The question is which share of Be replaced by Cu gives BeS (zinc blende) a volume per atom of 15.957 Å³, within 0.200 Å³. It is answered by calculations with MACE-MPA-0, carried out in MACE 0.3.16. Calculations are available only at the following settings: 0, 25, 50, 75 and 100 %.

The first run, at 0 %, gives 14.351 Å³. The first run was made at a setting at one end of the range, and its value was too low, so only settings on one side remain. The next run therefore uses 50 %, which gives 16.288 Å³. Since the target falls between the values at 0 % and 50 %, 25 % is tried next. It gives 15.534 Å³. The target of 15.957 Å³ is bracketed by the neighbouring settings 25 % and 50 %, but neither result lies within the tolerance. The closest is 50 %, which gives 16.288 Å³. A linear interpolation between the two results suggests that the target would be reached at around 39 %. No setting is therefore selected.